Target: an ionisation energy of 7.543 eV, within 0.100 eV. Candidates: 12 films with (001) faces that contain fluorine. Each is calculated with PBEsol in VASP 6.6.1, one at a time.

Earlier calculations give the mean nearest-neighbour distance for each candidate. These values are listed below.

```
candidate       crystal structure                    film  mean nearest-neighbour distance (Å)
Zn3Hg2F10(001)                  –  8 Å, Hg at the surface                                1.991
Li2PtF6(001)             P4_2/mnm                  13.7 Å                                1.943
Mg2Zn3F10(001)                  –  8 Å, Mg at the surface                                1.934
RbLiF2(001)                  C2/c                  11.6 Å                                2.045
NaBiF6(001)                 Fm-3m                  13.0 Å                                2.045
SnF2(001)                P4_12_12                  10.2 Å                                2.102
Zn3Cd2F10(001)                  –  8 Å, Cd at the surface                                2.013
MgF2(001)                  rutile                   4.6 Å                                1.893
NaPF6(001)                  Fm-3m                   3.9 Å                                1.706
Rb2KF3(001)                     –  8 Å, Rb at the surface                                2.679
ZrNF(001)                  P2_1/c                   5.3 Å                                2.006
KF(001)                 rock salt                   5.3 Å                                2.601
```

Earlier results for films with (001) faces that contain fluorine show that those with a larger mean nearest-neighbour distance mostly have a lower ionisation energy. This guides the choice. We start with RbLiF2(001), which gives 6.061 eV. The result falls short of the target. We move to NaPF6(001), with a smaller mean nearest-neighbour distance of 1.706 Å, and get 9.117 eV. Drawing a straight line through the last two results gives a mean nearest-neighbour distance near 1.881 Å. Next is MgF2(001), with 1.893 Å. It gives 7.525 eV. That is within the tolerance, so this crystal is the one sought. The search took three runs.